Goal of this workflow: a minimum direct gap of 0.827 eV (within 0.006 eV) for W2Mo2Te5S3 (Pm), reached by adjusting the strain along [100] under uniaxial stress. Each run is an LDA calculation in VASP. Before these calculations, the crystal structures had been relaxed with r2SCAN+D3(BJ). Only the following settings are available for runs: -1.5, -0.75, 0, +0.75 and +1.5 %.

Our first setting is 0 %, which gives 0.892 eV.

We are above the target, but one run does not give us a slope. At -0.75 %, the next run gives 0.923 eV.

A linear estimate from the last two runs suggests +1.57 %. The nearest setting on offer is +1.5 %, and it gives 0.827 eV.

Since the value is within the tolerance, the workflow stops at this point.